## Finding the biaxial strain in the (0001) plane that gives NaRhO2 (R-3m) a chosen elastic constant C13

Runs with PBEsol in Quantum ESPRESSO are used to find the biaxial strain in the (0001) plane that brings the elastic constant C13 of NaRhO2 (R-3m) to 70.96 GPa, within 1.00 GPa. Calculations are available only at 0, +1, +2 and +3 %.

Starting at 0 %, the value is 74.89 GPa.

At the first setting, which lies at one end of those available, the value is too high. It follows that the next candidate is +1 %. This run gives 68.24 GPa. The search ends without a match. Settings 0 % and +1 % are neighbours whose results enclose 70.96 GPa, yet both miss the tolerance. The best available is +1 % (68.24 GPa), and interpolating between the two gives about +0.6 %.